**Choosing the strain along [100] under uniaxial stress that gives TaP (I4_1md) a target density**

The aim is to find the strain along [100] under uniaxial stress at which the density of TaP (I4_1md) reaches 11.276 g/cm³ within 0.006 g/cm³. Each run uses rSCAN in VASP. Only the settings -2.4, -1.6, -0.8 and 0 % are available for calculation.

Run 1 is at 0 % and gives 11.194 g/cm³. The last result was too low. The relevant physical fact is that stretching a crystal usually lowers its density. Accordingly, -1.6 % was chosen next. This run gave 11.259 g/cm³. A larger step in the same direction is needed. The run at -2.4 % gives 11.288 g/cm³. The search ends without a setting that meets the tolerance. The two neighbouring settings -2.4 % and -1.6 % bracket the target of 11.276 g/cm³. Their results both lie outside the tolerance. The closest result is 11.288 g/cm³, obtained with -2.4 %. Interpolating linearly between them gives about -2.07 %.